I sought the pressure at which the band gap of SrCl2 (fluorite) reaches 7.803 eV within 0.005 eV, using G0W0@LDA calculations in ABINIT. All calculations start from structures that I relaxed previously with PBEsol. Calculations can be carried out only at the following settings: 0, 0.5, 1 and 1.5 GPa.

I started the search at 0 GPa, which gave 7.707 eV. My first run, at an end of the range of settings, fell short of the target. With every remaining setting on one side of it, I continued with 1 GPa and obtained 7.786 eV. I continued in the same direction to 1.5 GPa, as the last step had not gone far enough. This yielded 7.805 eV. With this value inside the tolerance, I stopped the search after three runs in total.